# Locating a specified minimum direct gap among crystals of space group C2

For 10 crystals of space group C2, the minimum direct gap is calculated with LDA in VASP, candidate by candidate, until one reaches 3.856 eV within 0.200 eV.

Values of the mean nearest-neighbour distance, known from earlier calculations, are available for every candidate:

```
candidate      mean nearest-neighbour distance (Å)
TaGaO4                                       1.818
Al2Cu2Se3S                                   2.297
Al2Ag2TeSe3                                  2.465
SiO2                                         1.613
GeO2                                         1.760
CO2                                          1.376
ZrHf2Si2SnO12                                1.753
MgGe2SnO7                                    1.817
ZnGe2SnO7                                    1.812
SnO2                                         1.937
```

Earlier results for crystals of space group C2 show that those with a larger mean nearest-neighbour distance mostly have a smaller minimum direct gap. The search uses this to choose the next candidate.

1. The first candidate is Al2Ag2TeSe3, with a minimum direct gap of 0.990 eV.
2. With the value too low, SnO2 follows, with a smaller mean nearest-neighbour distance of 1.937 Å. It yields 2.367 eV.
3. To raise the result, the search moves to a smaller mean nearest-neighbour distance, choosing ZrHf2Si2SnO12 (1.753 Å). Its result is 3.843 eV.

This crystal is the one that was looked for, and the search ends after three runs.